On the strain along [100] under uniaxial stress needed for a given band gap in ZrHfO4 (P2_1/m)

The question here is the strain along [100] under uniaxial stress at which ZrHfO4 (P2_1/m) attains a band gap of 4.240 eV, within 0.006 eV, and it is answered by calculations with PBEsol in GPAW 26.7.0. Runs could be performed at -1, -0.5, 0, +0.5 and +1 % and at no other settings.

The search begins at 0 %, which gives 4.204 eV.

The value falls short of the target, and with only one run the direction is unknown. A second run at −0.5 % gives 4.154 eV.

Drawing a straight line through the last two results puts the target near +0.36 %, so the next run is at +0.5 %, the closest setting available. It gives 4.230 eV.

Continuing in the same direction to +1 % gives 4.244 eV, since the last step did not go far enough.

The result falls within the tolerance, which concluded the search.